Which of 9 crystals of two elements has a band gap of 1.6 eV, within 0.1 eV? We calculate the band gap with PBEsol+U in the unnamed code, one candidate after another. For all candidates, the mean atomic mass is known in advance, as the following table shows.

| candidate | mean atomic mass (u) |
|---|---|
| Cu3N (ReO3 type) | 51.16 |
| SiO2 (P4_2/mnm) | 20.03 |
| SnO2 (rutile) | 50.24 |
| TiO2 (rutile) | 26.62 |
| GdIr3 (Cu3Au type) | 183.48 |
| HfO2 (P4_2/mnm) | 70.16 |
| GeO2 (P4_2/mnm) | 34.88 |
| TiO2 (P4_2/mnm) | 26.62 |
| SnO2 (P4_2/mnm) | 50.24 |

Earlier results for crystals of two elements show that those with a higher mean atomic mass mostly have a smaller band gap. This guides the choice of candidates.

1. The search starts at SnO2 (rutile), whose band gap is 0.9 eV.
2. To bring the result up, we take a crystal with a lower mean atomic mass, namely TiO2 (P4_2/mnm) at 26.62 u. Its result is 2.3 eV.
3. A linear estimate from the last two results places the target near a mean atomic mass of 38.43 u. The nearest remaining candidate is GeO2 (34.88 u), which yields 1.6 eV.

This crystal is the one the search looks for, so it ends here.